PBE calculations in Quantum ESPRESSO are used to find the biaxial strain in its plane that gives TiSnS4 (single layer) an ionisation energy of 6.617 eV. A result within 0.010 eV counts as a match. Calculations can be run at 0, +1, +2 and +3 % and at no other settings.

Starting at +1 % gives a value of 6.494 eV. The value is below the target. A second run at +2 % is needed to find the direction. It gives 6.569 eV. The last two points, joined by a straight line, meet the target at about +2.6 %. The closest setting on offer is +3 %. There the value is 6.615 eV. This is within the tolerance of the target. The search ends.